# Tuning the Fermi velocity of AlTl3 (P-6m2) by pressure

AlTl3 (P-6m2), Fermi velocity. Want 8.852 ×10⁵ m/s, within 0.030 ×10⁵ m/s. Will scan pressure. PBE calculations in Quantum ESPRESSO. Settings are limited to 0, 0.5, 1 and 2 GPa. Other values cannot be run.

First calculation at 0 GPa gives 8.569 ×10⁵ m/s. The value from the first run was too low. That run was already at an end of the available settings. So the search moves to the one side left. Next is 0.5 GPa, with 8.715 ×10⁵ m/s. By a straight line through the last two points, the target lies at about 0.97 GPa. The run at 1 GPa, the closest setting available, gives 8.845 ×10⁵ m/s. This meets the target of 8.852 ×10⁵ m/s. Done after three runs.